# Finding the biaxial strain in the (100) plane that gives TiO2 (rutile) a chosen strain normal to the plane

At which biaxial strain in the (100) plane does the strain normal to the plane of TiO2 (rutile) reach -2.0 %, to within 0.2 %? Calculations with PBEsol in VASP 6.6.1 are used to find out. Runs are possible at -1.5, -0.75, +0.75 and +1.5 % and at no other settings.

We begin at -1.5 %, which gives 1.9 %. So far the result is too high. Given that a crystal that is stretched in a plane usually gets thinner across it, the setting on the side indicated is +0.75 %, and it yields -1.0 %. From the last two runs, a linear estimate places the target near +1.53 %. The run at +1.5 %, the nearest available, yields -1.9 %. That is close enough to the target to count, and the search ends here.